Setting strain along [1-100] under uniaxial stress to reach a given transverse strain in In8Te2Se3S3 (P3m1)

Search over strain along [1-100] under uniaxial stress for In8Te2Se3S3 (P3m1). Goal: transverse strain = 0.232 % within 0.040 %. Runs: PBE+D3(BJ), VASP. Runs are available only at -1.6, -0.8, +0.8 and +1.6 %.

The first calculation, at +1.6 %, gives -0.428 %. The result is too low, and a crystal that is stretched in one direction usually shrinks across it. That points to +0.8 %, which was run next and gives -0.215 %. A line through the last two results gives about -0.88 %. Nearest setting is -0.8 %, result 0.216 %. That meets the tolerance. No further runs needed.